Among 10 crystals with the wurtzite structure, I searched for one whose maximum zone-centre phonon frequency without LO shift is 645.8 cm⁻¹ to within 20.0 cm⁻¹. Each candidate was calculated separately with optB88-vdW in SIESTA.

The volume per atom of each candidate is known from earlier calculations and is listed below.

```
candidate,volume per atom (Å³)
CdSe,29.7
CdS,26.0
MgS,23.4
MgTe,34.5
ZnS,20.5
HgS,27.0
InN,16.3
GaN,11.9
SiSn,28.6
BN,6.0
```

Earlier results for crystals with the wurtzite structure show that those with a larger volume per atom mostly have a lower maximum zone-centre phonon frequency without LO shift. I use this to guide the choice.

I began with ZnS, whose maximum zone-centre phonon frequency without LO shift I calculated as 330.6 cm⁻¹.

To bring the value up, I picked GaN, with a smaller volume per atom (11.9 Å³), and got 654.9 cm⁻¹.

This is the crystal the search was meant to find, and no further candidates need checking.